To find which of 15 crystals of space group I4_1/amd comes within 0.20 eV of a band gap of 7.84 eV, I ran HSE06@PBE in GPAW 26.7.0 for one candidate at a time. The geometries come from a prior relaxation with PBE.

The mean atomic mass of each candidate is already known and is listed below.

```
candidate  mean atomic mass (u)
ZrS2                       51.8
YAsO4                      38.0
CaWO4                      48.0
SrWO4                      55.9
ZrSiO4                     30.6
LiInO2                     38.4
InAlN2                     42.5
MgZnF4                     27.6
NaReS4                     56.2
NaLuO2                     57.5
MgWO4                      45.4
TaBiO4                     75.7
TaBO4                      42.6
YBiO4                      60.3
SiO2                       20.0
```

Earlier results for crystals of space group I4_1/amd show that those with a higher mean atomic mass mostly have a smaller band gap. I used this to choose the candidates.

I started with MgZnF4. Its band gap comes out as 6.58 eV.

The result is below the target, so I took SiO2, with a lower mean atomic mass of 20.0 u. It gives 7.86 eV.

So this crystal is the one that was wanted, and no further candidates need to be checked.